### Search among crystals of three elements for a specified shear modulus

For 10 crystals of three elements, the shear modulus is computed one by one with r2SCAN using the unnamed code, until a value of 68.0 GPa within 6.0 GPa is found. In the following table, the volume per atom known from earlier calculations is shown for each candidate.

```
candidate	structure	volume per atom (Å³)
CdGeAs2	I-42d	25.26
HfTiC2	P4/mmm	11.40
Zr3HfC4	Pm-3m	12.93
BaHfZn2	P4/mmm	23.49
CuAgSn	half-Heusler	19.14
WPN	P3m1	12.31
AgRhRu2	P3m1	14.47
LiAgGe	P6_3/mmc	16.81
La4MgZn3	Im-3m	27.50
Ti2CoW	P4/mmm	14.64
```

The choice is guided by earlier results for crystals of three elements, in which the shear modulus is mostly lower where the volume per atom is larger.

The first crystal calculated is LiAgGe, with a shear modulus of 21.0 GPa.

Too low a value calls for a smaller volume per atom, and Zr3HfC4, with 12.93 Å³, is calculated next, yielding 177.8 GPa.

A straight line through the last two results puts the target at a volume per atom of about 15.65 Å³. Of the candidates left, Ti2CoW comes nearest, at 14.64 Å³. It gives 71.3 GPa.

The search is ended here, since this crystal is the one sought. It was found after three runs.